**Biaxial strain in the (001) plane as a control on the minimum direct gap of Si3GeSnPbN8 (Pm)**

For Si3GeSnPbN8 (Pm), the question is which biaxial strain in the (001) plane yields a minimum direct gap of 1.07 eV within 0.01 eV. Calculations with PBE, carried out in VASP, provide the answer. No settings other than -2, -1, 0, +1 and +2 % were considered in the runs.

A first calculation at 0 % gives a value of 1.11 eV. Being above the target, this result calls for a second run to fix the direction. At +2 %, the value is 1.16 eV.

A linear estimate from the last two results places the target near -1.6 %. We therefore run at -2 %, the closest available setting, and obtain 1.01 eV. With the target between the values at -2 % and 0 %, a run at the intermediate setting -1 % follows. It yields 1.07 eV. This meets the target of 1.07 eV within the tolerance, which concludes the search after four runs.